This section looks for one among 9 crystals that contain arsenic with a maximum zone-centre phonon frequency without LO shift of 603.0 cm⁻¹, within 20.0 cm⁻¹. Candidates are calculated one at a time with PBE in the unnamed plane-wave code.

Below, the mean nearest-neighbour distance of each candidate is given. All values stem from earlier calculations.

| candidate | structure | mean nearest-neighbour distance (Å) |
|---|---|---|
| NbAs2 | I4/mmm | 2.7785 |
| Ca4LiGaAs4 | Cm | 2.6842 |
| K4ZnBiAs | R3m | 3.0506 |
| In3AsP2 | I-4m2 | 2.6030 |
| In4As3P | Cmm2 | 2.6315 |
| Al2GaAs2P | Imm2 | 2.4178 |
| TaNb2AsO10 | Amm2 | 1.8192 |
| SrAuAs | P6_3/mmc | 2.8685 |
| Ga6Sb3As2P | P31m | 2.5029 |

Earlier work on crystals that contain arsenic gives a rule. A larger mean nearest-neighbour distance mostly means a lower maximum zone-centre phonon frequency without LO shift. The search follows this rule.

K4ZnBiAs is the first candidate. Its maximum zone-centre phonon frequency without LO shift is 286.3 cm⁻¹.

This falls short of the target. The next crystal, In4As3P, has a smaller mean nearest-neighbour distance of 2.6315 Å. Its result is 293.6 cm⁻¹.

This is too low. So the next candidate should have a smaller mean nearest-neighbour distance. It is Al2GaAs2P, with a mean nearest-neighbour distance of 2.4178 Å. It gives 413.6 cm⁻¹.

This lies below the target. A crystal with a smaller mean nearest-neighbour distance is tried next: TaNb2AsO10, at 1.8192 Å. The result is 962.1 cm⁻¹.

The search ended without a match. From the results so far and the search rule, the wanted crystal should have a mean nearest-neighbour distance between 1.8192 Å and 2.4178 Å. None of the untried candidates lies in that range. The closest result was that of Al2GaAs2P, with 413.6 cm⁻¹.